**A target Debye temperature among crystals with the fcc structure**

Among 10 crystals with the fcc structure, we search for one with a Debye temperature of 376 K within 10 K, calculating each candidate separately with r2SCAN in VASP 6.6.1. Earlier calculations give the following values of volume per atom for the candidates.

| candidate | volume per atom (Å³) |
|---|---|
| Ir | 14.29 |
| Pm | 34.54 |
| Cu | 11.46 |
| Tc | 14.24 |
| La | 36.79 |
| Sc | 25.15 |
| Ag | 17.30 |
| Ti | 17.41 |
| Mn | 10.40 |
| Rh | 13.76 |

The choice was guided by earlier results for crystals with the fcc structure, among which those with a larger volume per atom mostly have a lower Debye temperature.

1. La is calculated first, with a result of 128 K.
2. The result is below the target, so we choose a crystal with a smaller volume per atom, namely Sc (25.15 Å³). It gives 278 K.
3. The last two results give a linear estimate of about 17.55 Å³ for the volume per atom. Among the candidates left, Ti is closest with 17.41 Å³, and its result is 382 K.

The result matches the target of 376 K within the tolerance, so this crystal is the one sought.